# Progress report: thickness of a film with (0001) faces and the minimum direct gap of CdSnO3 (R-3)

My target is a minimum direct gap of 1.34 eV for CdSnO3 (R-3), with a tolerance of 0.03 eV. I vary the thickness of a film with (0001) faces and calculate each setting with PBEsol in VASP 6.6.1. For this question I am limited to the settings 5, 10, 15 and 20 Å, and I cannot place runs between them.

My first calculation was at 10 Å. The result is 1.64 eV. The value is too high so far. With only one point the direction is unknown, so next I calculated at 20 Å and got 1.32 eV. With that, the target of 1.34 eV is met within the tolerance, after two runs in total.